**Screening crystals of two elements by band gap**

Among 12 crystals of two elements, which one reaches a band gap of 0.952 eV, within 0.100 eV? Calculations with HLE16 in VASP 6.6.1 go through them one at a time. Before these calculations, the crystal structures were relaxed with HSE06. Each candidate's mean atomic mass is already available. Here they are.

```
candidate,structure,mean atomic mass (u)
SnS2,Fd-3m,60.9
SiGe,P3m1,50.4
Na3Sb,Fm-3m,47.7
BiO2,C2/c,80.3
HfO2,Pnma,70.2
In2O3,R-3c,55.5
BaO,NiAs type,76.7
Li3Sb,Fm-3m,35.6
InP,wurtzite,72.9
HfO2,Pca2_1,70.2
ZnS,P6_3mc,48.7
BeSe,NiAs type,44.0
```

Earlier results for crystals of two elements show that those with a higher mean atomic mass mostly have a larger band gap, which helps guide the choice.

The search opens with In2O3, and the result is 2.197 eV. That is too high, so a crystal with a lower mean atomic mass is next: BeSe, whose mean atomic mass is 44.0 u. It gives 1.010 eV. This is the crystal we were looking for, found after two runs.